Calculations with r2SCAN, performed in GPAW 26.7.0, were used to establish at which biaxial strain in the (001) plane the band gap of SiS2 (I-42d) came to 3.53 eV within a tolerance of 0.01 eV. Only the settings -0.8, 0, +0.8 and +1.6 % were accessible to the calculations.

The first run, at +1.6 %, gave 3.63 eV.

Because the opening run sat at an extreme of the range and its result exceeded the target, the search continued from the one side left open. Setting 0 % was tried next and yielded 3.53 eV. This value satisfied the tolerance set for the target, and the search finished after two runs in total.